Tuning the density of Ba3CaRu2O9 (P-3m1) through the biaxial strain in the (0001) plane

The question here is at which biaxial strain in the (0001) plane the density of Ba3CaRu2O9 (P-3m1) reaches 6.769 g/cm³, within 0.020 g/cm³, and we answer it with LDA calculations in SIESTA 5.4.2. Keep in mind, though, that runs are possible at -2, -1, 0, +1 and +2 % and nowhere in between.

We start at 0 %, which gives 6.688 g/cm³. The value so far is too low, and since stretching a crystal usually lowers its density, the next setting to try is −2 %, which gives 6.842 g/cm³. A straight line through the last two runs reaches the target at about −1.1 %. The nearest setting we can use is −1 %, and it gives 6.765 g/cm³. So we have hit the target of 6.769 g/cm³ within the tolerance, and it took three runs in total.

Here are all of those runs again, listed in the order we did them.

```
strain (%)  density (g/cm³)
0                     6.688
−2                    6.842
−1                    6.765
```